The aim was to find the pressure at which the band gap of AlB3N4 (Amm2) came to 2.191 eV, within 0.008 eV. The runs used LDA in Quantum ESPRESSO. The structures used here had first been relaxed with rVV10. Only a fixed set of settings was available for the simulations: 0, 0.5, 1, 1.5 and 2 GPa.

At 1 GPa, the starting point, the result was 2.232 eV. Too high, and with only one point the direction was unknown. A second run at 2 GPa gave 2.161 eV. The last two runs, joined by a straight line, pointed to roughly 1.58 GPa. At 1.5 GPa, the closest setting on offer, the result was 2.196 eV. The value was within the tolerance of the target, which ended the search after three runs.